Here the target is a lattice parameter a of 4.557 Å, within 0.080 Å. There are 8 crystals with the cubic perovskite structure to choose from. We work through them one at a time with PBE in ABINIT.

We start from the mean atomic mass, which is known for all candidates:

```
candidate,mean atomic mass (u)
KMgF3,24.1
KTaO3,53.6
CsSnI3,126.5
BaZrO3,55.3
CsPbBr3,116.0
SrMoO3,46.3
CsPbCl3,89.3
KZnF3,32.3
```

We use a rule from earlier results for crystals with the cubic perovskite structure. A higher mean atomic mass usually comes with a larger lattice parameter a. This guides the choice. SrMoO3 comes first. Its lattice parameter a is 3.992 Å. Too low. The next candidate should have a higher mean atomic mass. We take BaZrO3 (55.3 u), which gives 4.229 Å. That is too low. So we pick a crystal with a higher mean atomic mass: CsPbCl3, whose mean atomic mass is 89.3 u. It gives 5.742 Å. Consider where the search has led. The rule we followed, together with the results, puts the mean atomic mass of the wanted crystal between 55.3 u and 89.3 u. We have no untried candidate in that range, so the search stops. Of all the results, that of BaZrO3 came nearest, at 4.229 Å.